# The formation energy of crystals of space group I-4m2 compared with a target value

Which of 9 crystals of space group I-4m2 has a formation energy of -0.5022 eV/atom, within 0.0400 eV/atom? The formation energy is calculated for one candidate at a time, with PBE in CP2K 2026.2.

Below, the mean atomic mass, already known for every candidate, is listed.

\begin{tabular}{lr}
\hline
candidate & mean atomic mass (u) \\
\hline
W4BS & 130 \\
SiSn & 73 \\
Si3Ge5Sn2 & 68 \\
HfSi4Ge2C3 & 47 \\
W4BO & 127 \\
Al3As2N & 41 \\
W4BSe & 138 \\
NbWO4 & 57 \\
NbAl2Ru & 62 \\
\hline
\end{tabular}

For crystals of space group I-4m2, earlier results indicate that the mean atomic mass and the formation energy mostly rise together. Candidates were therefore chosen on this basis.

First, W4BS is calculated, giving a formation energy of 0.3997 eV/atom. The last value lies above the target. Moving to a lower mean atomic mass, SiSn (73 u) is calculated, and 0.4446 eV/atom is obtained. With SiSn, the search moves away from the target, contrary to the rule of thumb. The mean atomic mass is therefore not decisive on its own. The search is continued. With the result too high, Al3As2N is taken next, as its mean atomic mass of 41 u is lower. It gives -0.4989 eV/atom. The target of -0.5022 eV/atom is matched within the tolerance by this crystal, and the search was closed after three runs.